**The mean nearest-neighbour distance of TaFePb2O6 (Pmm2) and the strain along [001] under uniaxial stress needed to reach a given value**

Using r2SCAN in VASP 6.6.1, we search for the strain along [001] under uniaxial stress at which the mean nearest-neighbour distance of TaFePb2O6 (Pmm2) equals 2.0153 Å to within 0.0007 Å. The only settings at which we can run the calculation are -1, 0, +1 and +2 %.

Starting at 0 %, we obtain 2.0226 Å. We are above the target and need a second point to see which way to go. At +1 % the calculation gives 2.0168 Å. Since the last step helped but did not reach the target, we go further, to +2 %, where the calculation gives 2.0131 Å. The search ends without a setting that hits the target. The results for the neighbouring settings +1 % and +2 % bracket 2.0153 Å, but neither lies within the tolerance. Interpolating linearly between them, the target would be reached at about +1.4 %, while the closest actual result is that of +1 %, 2.0168 Å.